A target minimum direct gap of 2.09 eV for MgZnO2 (P-4m2), within 0.01 eV, is approached by varying the pressure, with each run computed using PBE in FLEUR. The crystal structures had been relaxed beforehand with PBEsol. Runs could be performed at 0, 4, 8 and 12 GPa only.

An initial run at 0 GPa yields 2.01 eV.
The value from the first run at an extreme setting was found to be too low, which left settings on one side only. 4 GPa was taken next and gave 2.09 eV.
The result falls within the tolerance, and the search was terminated at this point.